Here is the question. Which of these 14 crystals that contain zirconium has a maximum zone-centre phonon frequency without LO shift of 267.91 cm⁻¹, within 20.00 cm⁻¹? We calculate the maximum zone-centre phonon frequency without LO shift one candidate at a time, with SevenNet-l3i5 in SevenNet.

Earlier calculations already give the mean nearest-neighbour distance for each candidate. The table shows them.

| candidate | mean nearest-neighbour distance (Å) |
|---|---|
| ZrHfCd2O6 (Fm-3m) | 2.2270 |
| Zr3Co3Si2Ge (P-6) | 2.5294 |
| BaZr2SnO6 (Amm2) | 2.1555 |
| ZrVW2Si4 (Pm) | 2.5105 |
| SrZrAl2O6 (R32) | 1.9735 |
| ZrTi2Nb3N6 (P3m1) | 2.1853 |
| ZrVMo2 (P2/m) | 2.6544 |
| ZrGe2SnO6 (Amm2) | 2.0440 |
| Zr3Hf3O2 (C2) | 2.2549 |
| Ca4ZrO6 (R-3c) | 2.2033 |
| BaZrAl2Se6 (I-42m) | 2.6621 |
| KZr2AlO6 (Amm2) | 1.9820 |
| ZrHfNb2O8 (P-4m2) | 2.0525 |
| ZrHfCO (P3m1) | 2.3000 |

Earlier results for crystals that contain zirconium show a trend. Those with a larger mean nearest-neighbour distance mostly have a lower maximum zone-centre phonon frequency without LO shift. We use this to guide the choice.

The search begins with Zr3Hf3O2. Its maximum zone-centre phonon frequency without LO shift is 329.50 cm⁻¹. Too high. We move to ZrHfCO, whose mean nearest-neighbour distance is larger at 2.3000 Å. That gives 650.92 cm⁻¹. The rule of thumb fails for ZrHfCO. Its result is further from the target. The mean nearest-neighbour distance is only part of the picture. Since that is too high, we choose BaZrAl2Se6, with a larger mean nearest-neighbour distance of 2.6621 Å, and obtain 273.03 cm⁻¹. This is close enough to 267.91 cm⁻¹. So this crystal is the one we wanted.